**The minimum direct gap of crystals of space group R-3: a targeted search**

Which of 9 crystals of space group R-3 has a minimum direct gap of 0.473 eV, within 0.100 eV? The candidates are calculated one by one with TPSS in VASP 6.6.1. Prior to these calculations, all structures were relaxed with PBEsol. For all candidates, the mean atomic mass is available beforehand. The values are as follows.

| candidate | mean atomic mass (u) |
|---|---|
| BaZrB2O6 | 34.6 |
| Ti3SnO8 | 32.5 |
| MgSiO3 | 20.1 |
| MgCdC2O6 | 25.7 |
| BaNi2As2O8 | 41.0 |
| SnSiO3 | 39.0 |
| NaNbO3 | 32.8 |
| BaNi2P2O8 | 34.2 |
| BaNi2Sb2O8 | 48.2 |

Within crystals of space group R-3, earlier results show a smaller minimum direct gap mostly accompanying a higher mean atomic mass, which guides the selection. A first calculation for Ti3SnO8 yields 1.987 eV. As the value exceeds the target, the next candidate is chosen with a higher mean atomic mass. This is SnSiO3 (39.0 u), which yields 3.239 eV. The result for SnSiO3 does not follow the rule of thumb, as it moved away from the target. The mean atomic mass is therefore not all that matters, and the search is continued. Since the value is too high, a candidate with a higher mean atomic mass follows, namely BaNi2Sb2O8 with 48.2 u. The calculation gives 0.520 eV. The result matches the target of 0.473 eV, so this is the crystal that was looked for.